Selection of a crystal from crystals that contain aluminium by its formation energy

This search covers 11 crystals that contain aluminium. It looks for a formation energy of -0.3963 eV/atom, within 0.0500 eV/atom. Each run is a PET-OMAD-S calculation in UPET for a single candidate. Input data: the volume per atom of each candidate, from earlier calculations.

| candidate | structure | volume per atom (Å³) |
|---|---|---|
| GaAlP2 | P-4m2 | 20.3 |
| Al4SbPS3 | P-6m2 | 20.4 |
| Nb3Al5 | Pmmm | 16.1 |
| GaAlSb2 | Ima2 | 28.8 |
| ScAl2InN4 | Cm | 12.6 |
| Sc4AlN5 | R-3m | 10.6 |
| Al2GaSbAs2 | P3m1 | 24.9 |
| GaAlP2 | F-43m | 20.3 |
| Zr3HfAlN3 | P-6m2 | 13.8 |
| AlSbPN | R3m | 16.4 |
| Sc6AlGa3N10 | Amm2 | 10.5 |

The choice of candidates relies on earlier results for crystals that contain aluminium. There, the formation energy mostly rises with the volume per atom. Those with a larger volume per atom mostly have a higher formation energy. The search starts with Sc4AlN5. The calculated formation energy is -1.9176 eV/atom. Since the value is too low, Al2GaSbAs2 follows. Its volume per atom of 24.9 Å³ is larger. The calculation gives -0.2558 eV/atom. Too high. The next pick is Al4SbPS3, whose volume per atom is smaller, at 20.4 Å³. It gives -0.3782 eV/atom. This crystal is the one sought. The search ends after three runs.